Finding a suitable electron affinity among films that contain aluminium

The task is to find which of 13 films that contain aluminium has an electron affinity of 3.4 eV, within 0.1 eV. We shall calculate the electron affinity with AM05 in SIESTA, taking one candidate after another. The crystal structures used here had already been relaxed with PBE, which is a different method.

The table below lists the band gap of each candidate, taken from earlier calculations.

```
candidate         crystal structure    film  band gap (eV)
Al2BiAs(11-20)                 P3m1   8.6 Å           1.07
Sc2AlIn2N5(010)                Imm2   9.1 Å           1.28
Al2GaAs2P(010)                 Imm2  18.0 Å           1.02
AlGaIn2N4(010)                   Cm   8.4 Å           0.87
GaAl3N4(010)                     Cm   7.9 Å           2.46
AlInAs2(11-20)                  R3m   8.4 Å           1.30
Al2O3(0001)                    R-3c   6.6 Å           5.01
AlH3(11-20)                    R-3c   6.7 Å           2.02
Al3AsP2(11-20)                 P3m1   9.9 Å           0.86
NaAlO2(010)                  Pna2_1  10.6 Å           3.08
Al2Ga3Sb5(11-20)                R3m   8.8 Å           0.79
Al2In3P5(11-20)                 R3m   4.1 Å           2.08
Al2GaInN4(11-20)               P3m1   6.5 Å           1.44
```

We can use earlier results for films that contain aluminium here: those with a larger band gap mostly have a smaller electron affinity, so this guides the choice.

We start with Al2O3(0001), whose electron affinity comes out as 1.9 eV.

Too low. Following the rule of thumb, we move to a smaller band gap and try GaAl3N4(010) (2.46 eV), which gives 3.2 eV.

If we draw a straight line through the last two results, the target falls at a band gap of roughly 2.07 eV. The closest remaining candidate is Al2In3P5(11-20) (2.08 eV), which gives 3.5 eV.

This is within the tolerance, so this crystal is the one we were looking for.